We searched 13 films with (110) faces that contain germanium for a crystal whose work function equals 4.42 eV to within 0.03 eV, calculating one candidate at a time with PBEsol in VASP. The table below gives the mean nearest-neighbour distance for each candidate, as obtained in previous calculations.

<table>
<tr><th>candidate</th><th>crystal structure</th><th>film</th><th>mean nearest-neighbour distance (Å)</th></tr>
<tr><td>LiPd2Ge(110)</td><td>Heusler</td><td>10.6 Å</td><td>2.545</td></tr>
<tr><td>BeOs4Si2Ge(110)</td><td>–</td><td>8 Å, Ge at the surface</td><td>2.448</td></tr>
<tr><td>Al5Ni7Ge2(110)</td><td>–</td><td>14 Å, Ge at the surface</td><td>2.463</td></tr>
<tr><td>TiNbGe4(110)</td><td>F222</td><td>4.3 Å</td><td>2.602</td></tr>
<tr><td>TiNi2SiGe2(110)</td><td>–</td><td>8 Å, Ti at the surface</td><td>2.335</td></tr>
<tr><td>MoSiGe(110)</td><td>I4mm</td><td>9.2 Å</td><td>2.553</td></tr>
<tr><td>NiPtSiGe(110)</td><td>Pmm2</td><td>9.5 Å</td><td>2.357</td></tr>
<tr><td>V2Ni3Pt3Si3Ge(110)</td><td>–</td><td>7 Å, V at the surface</td><td>2.358</td></tr>
<tr><td>GeBiTe2(110)</td><td>P2/m</td><td>9.2 Å</td><td>2.888</td></tr>
<tr><td>GeSnSb2(110)</td><td>I-42d</td><td>8.6 Å</td><td>2.834</td></tr>
<tr><td>IrRu2Ge(110)</td><td>–</td><td>8 Å, Ge at the surface</td><td>2.655</td></tr>
<tr><td>CoNiSiGe(110)</td><td>Pmm2</td><td>4.4 Å</td><td>2.329</td></tr>
<tr><td>In2Ge(110)</td><td>antifluorite</td><td>9.5 Å</td><td>2.906</td></tr>
</table>

For films with (110) faces that contain germanium, previous results indicated that a larger mean nearest-neighbour distance was mostly accompanied by a smaller work function. This trend was used to choose the next candidate.

The initial candidate, CoNiSiGe(110), gave a work function of 4.90 eV.

The result was too high, so a crystal with a larger mean nearest-neighbour distance was chosen next: IrRu2Ge(110), with a mean nearest-neighbour distance of 2.655 Å. It gave 4.58 eV.

According to a linear estimate, the target corresponded to a mean nearest-neighbour distance of about 2.818 Å. The next candidate was GeSnSb2(110) (2.834 Å), which gave 4.29 eV.

No further candidate was calculated. Taken together, the results and the search rule indicated mean nearest-neighbour distance between 2.655 Å and 2.834 Å for the wanted crystal, yet no untried candidate had a value there. Of all the results, that of GeSnSb2(110) came closest, with 4.29 eV.